Which of these 16 crystals of three elements has a formation energy of -2.1837 eV/atom, within 0.1000 eV/atom? We find out by calculating formation energy for one candidate after another with SevenNet-0+D3(BJ) in SevenNet.

The table below gives the mean atomic mass for all candidates, known in advance.

| candidate | mean atomic mass (u) |
|---|---|
| SiC2O6 (C222) | 16 |
| Bi2TeSe2 (Cm) | 141 |
| NaLaS2 (I4_1/amd) | 57 |
| AlGaO3 (R3) | 29 |
| In2Pb2O5 (Ima2) | 80 |
| LaYO3 (P3m1) | 55 |
| HfSi5N8 (F-43m) | 31 |
| MgNb2O6 (Pbcn) | 34 |
| NbInO4 (P2/c) | 45 |
| LaLuO3 (I4/mcm) | 72 |
| In2SbAs (Pmm2) | 107 |
| BiTeCl (P6_3mc) | 124 |
| CdHg5Se6 (Pm) | 132 |
| Bi3SbS6 (R3m) | 94 |
| Au2IBr (I4_1md) | 150 |
| RbBF4 (Cmcm) | 29 |

For crystals of three elements, a higher mean atomic mass has mostly gone with a higher formation energy in earlier results, so that's a useful guide here.

The first candidate is In2Pb2O5, which gives -1.3556 eV/atom.

Since the result is above the target, we pick NbInO4 with its lower mean atomic mass of 45 u. That gives -2.2449 eV/atom.

So the search stops here: this crystal is the one, found after two runs.